Of 11 crystals of four elements, the one whose Young's modulus equals 76.0 GPa to within 10.0 GPa is to be identified. Calculations are done singly, with PET-MAD-S 1.6 using UPET. The mean nearest-neighbour distance of each candidate is known from earlier calculations and is listed below.

```
candidate    structure  mean nearest-neighbour distance (Å)
GeSn2Te2Se       P-3m1                                 3.01
Ti2Ta3V2C7        R-3m                                 2.16
Si2Ge2SnC         P3m1                                 2.19
CsSr2AsI2        P-6m2                                 3.38
In4SbP2N            Cm                                 2.40
ZrHf2SnS8         C2/m                                 2.56
MgCdHg2S4         Pmm2                                 2.51
Zr3Hf3C5N         P31m                                 2.31
HfTi3Si2Ge2         Pm                                 2.54
Zr2HfTiSi4          Pm                                 2.55
AlGa5As3P3          Cm                                 2.39
```

In earlier work on crystals of four elements, crystals with a larger mean nearest-neighbour distance have mostly shown a lower Young's modulus. The next candidate is chosen with this in mind.

First, AlGa5As3P3 was calculated, giving 109.6 GPa. Too high. Following the rule of thumb, MgCdHg2S4 was chosen next for its larger mean nearest-neighbour distance of 2.51 Å, and it gave 40.4 GPa. The straight line through the two latest results met the target at a mean nearest-neighbour distance of about 2.45 Å, and In4SbP2N, at 2.40 Å, was the nearest candidate left. It gave 78.5 GPa. This identifies the crystal in question, and no further candidates were examined.